# Search over share of In replaced by Al for a set formation energy of GaIn3O6 (R3)

Question: at which share of In replaced by Al does the formation energy of GaIn3O6 (R3) reach -1.60 eV/atom, within 0.06 eV/atom? Calculations with PBE in VASP are used to find out. Runs can be done only at 0, 33.3, 66.7 and 100 %.

Run 1, at 33.3 %, yields -1.94 eV/atom. The value is below the target. To learn the direction, 100 % is tried next and gives -2.71 eV/atom. On a linear estimate the target lies at about 4 %. The closest setting that can be run is 0 %: -1.60 eV/atom. Close enough to -1.60 eV/atom. Stopped after three runs.

Below are the runs, in the order they were done.

| share replaced (%) | formation energy (eV/atom) |
|---|---|
| 33.3 | -1.94 |
| 100 | -2.71 |
| 0 | -1.60 |